Thickness of a film with (001) faces as a route to a target surface energy in CaSi (Cmcm)

The question here is the thickness of a film with (001) faces at which CaSi (Cmcm) attains a surface energy of 0.753 J/m², within 0.007 J/m², and it is answered by calculations with PBE in GPAW. Runs could be performed at 5.8, 7.8, 9.7 and 11.7 Å and at no other settings.

At 9.7 Å, the first run yields 0.770 J/m².

The value exceeds the target, and with only one run the direction is unknown. A second run at 7.8 Å gives 0.809 J/m².

Going the other way to 11.7 Å gives 0.748 J/m², since the last step led away from the target.

The result falls within the tolerance, which concluded the search.